# Biaxial strain in the (001) plane needed for a chosen band gap in BaTiO3 (cubic perovskite)

Goal: find the biaxial strain in the (001) plane that gives BaTiO3 (cubic perovskite) a band gap of 2.974 eV, to within 0.005 eV. Each run is an HSE06 calculation in VASP 6.6.1. Geometries were taken from an earlier relaxation with PBE. The available settings are -1.6, -0.8, 0, +0.8 and +1.6 %. No other settings can be run.

Starting at -0.8 % yields 3.076 eV. The result is above the target. A single run cannot tell the direction, so the next one is at -1.6 %. It gives 3.078 eV. Going this way does not help. At 0 %, on the other side, the result is 3.073 eV. Right direction, but too short. We continue to +0.8 % and get 3.022 eV. A linear estimate from the last two runs points to about +1.55 %. We run the nearest setting, +1.6 %, and get 2.972 eV. The value is close enough. The search ends after five runs.